## TaWSe2S2 (P3m1): finding the pressure that gives a chosen density

Goal: find the pressure at which TaWSe2S2 (P3m1) has a density of 8.712 g/cm³ (±0.040 g/cm³). All runs used PBE+D3(BJ) in VASP 6.6.1. Runs are only available at 0, 2, 4 and 6 GPa.

Starting at 0 GPa: 8.417 g/cm³.

So far the result is too low. Because pressure raises the density, the setting moves to 4 GPa, which gives 8.944 g/cm³.

A linear estimate from the last two runs points to about 2.2 GPa, so I ran the nearest setting, 2 GPa: 8.708 g/cm³.

That meets the target: 2 GPa gives 8.708 g/cm³, against 8.712 g/cm³, after three runs.